Calculations with PBEsol in GPAW are used to determine the strain along [0001] under uniaxial stress at which InAs (wurtzite) attains a mean nearest-neighbour distance of 2.632 Å, to within 0.001 Å. At our disposal are runs at the settings 0, +1, +2 and +3 % and at no others, and it is within this set that the answer has to be found.

We begin at 0 %, where the calculation gives 2.630 Å. It is known that stretching a crystal usually moves its atoms apart. With the current value too low, this fixes the side on which the search must continue, and the run with +2 % returned 2.635 Å. A linear estimate from the last two results places the target at about +0.8 %, so the next run is made at +1 %, the closest setting available, and gives 2.632 Å. This meets the target 2.632 Å within the tolerance, which concludes the search after three runs.